The question addressed here is at which pressure the band gap of Na2Te (antifluorite) reaches 3.32 eV, within 0.03 eV, and calculations with VASP at the HSE06 level are used to answer it. Before these calculations, all structures were relaxed using PBEsol. Calculations are available only at 0, 2, 4 and 6 GPa, so the answer has to be drawn from these settings.

Starting at 0 GPa, one obtains 2.88 eV.

A value that is too low at the very end of the range leaves only the settings on one side to be tried, and the search accordingly moved to 2 GPa, where the result was 3.13 eV.

A straight line through the last two runs reaches the target at about 3.5 GPa, and the nearest available setting, 4 GPa, gives 3.33 eV.

The result is therefore close enough to the target, and the search concluded after three runs.